Screening gold-doped crystals that contain oxygen for a target maximum gap near the Fermi level

The question addressed here is which of 13 gold-doped crystals that contain oxygen has a maximum gap near the Fermi level of 1.01 eV, within 0.05 eV. The maximum gap near the Fermi level is calculated with r2SCAN in VASP, one candidate at a time. The following table lists the change in volume per atom of the candidates, taken from earlier calculations.

| candidate | crystal structure | defect | change in volume (%) |
|---|---|---|---|
| TiZn2O4 | P4_322 | Au-doped, cell of 28 atoms | 2.68 |
| BeTeO4 | I-4 | Au-doped, cell of 30 atoms | 7.78 |
| AgSbO3 | Fd-3m | Au-doped, cell of 40 atoms | -0.03 |
| MgO | rock salt | Au-doped, cell of 32 atoms | 3.83 |
| GaAgO2 | R-3m | Au-doped, cell of 28 atoms | 0.12 |
| MgScGaO4 | R3m | Au-doped, cell of 28 atoms | 2.76 |
| TiO2 | I4_1/amd | Au-doped, cell of 30 atoms | 2.28 |
| AlCuO2 | R-3m | Au-doped, cell of 28 atoms | 5.37 |
| ZnGeO3 | R-3 | Au-doped, cell of 40 atoms | 2.40 |
| Mg2ZnO3 | P-6m2 | Au-doped, cell of 48 atoms | 1.62 |
| MgZnGeO4 | Imma | Au-doped, cell of 28 atoms | 3.43 |
| Al2O3 | R-3c | Au-doped, cell of 40 atoms | 3.38 |
| NiCO3 | R-3c | Au-doped, cell of 40 atoms | 3.81 |

Among gold-doped crystals that contain oxygen, a larger change in volume per atom has mostly gone with a larger maximum gap near the Fermi level in earlier results, and the search makes use of this.

For Au-doped MgO, the first candidate, the calculated maximum gap near the Fermi level is 1.82 eV.

Since the value is too high, a candidate with a smaller change in volume per atom follows, namely Au-doped Mg2ZnO3 with 1.62 %. The calculation gives 0.83 eV.

A straight line through the last two results puts the target at a change in volume per atom of about 2.02 %. Of the remaining candidates, Au-doped TiO2 comes nearest (2.28 %), and it gives 0.91 eV.

A straight line through the last two results puts the target at a change in volume per atom of about 3.10 %. Au-doped Al2O3 comes nearest among those left, at 3.38 %. It gives 3.29 eV.

A straight line through the last two results puts the target at a change in volume per atom of about 2.33 %. Of those left, Au-doped ZnGeO3 comes nearest (2.40 %), and it gives 0.99 eV.

This identifies the crystal sought, after five runs.